The task is to find the share of As replaced by P at which the lattice parameter b of Al3Ga2InAs6 (Cm) reaches 3.99 Å, within 0.01 Å. Each run is a PBEsol calculation in the unnamed code. The workflow accepts 0, 16.7, 66.7, 83.3 and 100 % as settings and no others.

At 100 %, the first run yields 3.90 Å. With the first run at an end of the range and its value too low, only one direction is left to explore. The workflow continues with 83.3 %: 3.92 Å. The last two runs define a straight line that meets the target at about 25 %. The nearest possible setting, 16.7 %, yields 4.02 Å. The target falls between the runs at 16.7 % and 83.3 %. The next run, at 66.7 %, yields 3.95 Å. Between 16.7 % and 66.7 % the result passes the target of 3.99 Å, but both values stay outside the tolerance and no further setting is available. The best result is 4.02 Å, at 16.7 %. A straight line through the two results reaches the target at about 38 %.

The complete sequence of runs, as performed, is given in the table that follows.

```
share replaced (%)  b (Å)
100                  3.90
83.3                 3.92
16.7                 4.02
66.7                 3.95
```